### Selecting one of the crystals that contain selenium by its shear modulus

I want to find which of the 12 crystals that contain selenium reaches a shear modulus of 16.2 GPa, within 1.0 GPa. To answer this I calculate one candidate at a time with PET-OMat-S+D3(BJ) in UPET 0.3.1.

From earlier calculations I already have the mean nearest-neighbour distance of every candidate. They are listed here.

| candidate | structure | mean nearest-neighbour distance (Å) |
|---|---|---|
| ZrHf2Se2S4 | Cm | 2.5633 |
| Mg4Te3Se | P3m1 | 2.6914 |
| In4SeS3 | P3m1 | 2.5672 |
| Ga4Se3S | P3m1 | 2.4400 |
| Li2ZrSeO6 | R3 | 1.8714 |
| Mg3TeSe2 | I-4m2 | 2.6072 |
| Hf2SnSe3S3 | Cm | 2.5922 |
| WMo3Se2S6 | P-6m2 | 2.4332 |
| Ga8TeSe7 | P3m1 | 2.4786 |
| Cd2HgSe3 | P3m1 | 2.6567 |
| ZnCdCu4Si2Se8 | Pm | 2.3515 |
| Al4Se3S | P3m1 | 2.4201 |

Earlier results for crystals that contain selenium show that those with a larger mean nearest-neighbour distance mostly have a lower shear modulus. This relation guides the choice among the candidates. First run: Li2ZrSeO6, giving 89.2 GPa. The value lies above the target, which points to a larger mean nearest-neighbour distance. The next candidate is Mg3TeSe2, with 2.6072 Å, and it yields 12.9 GPa. From the last two runs, a straight line reaches the target at a mean nearest-neighbour distance of about 2.5754 Å. I took In4SeS3 (2.5672 Å), the nearest one left, and got 15.4 GPa. That matches the target of 16.2 GPa, and the search ends after three runs.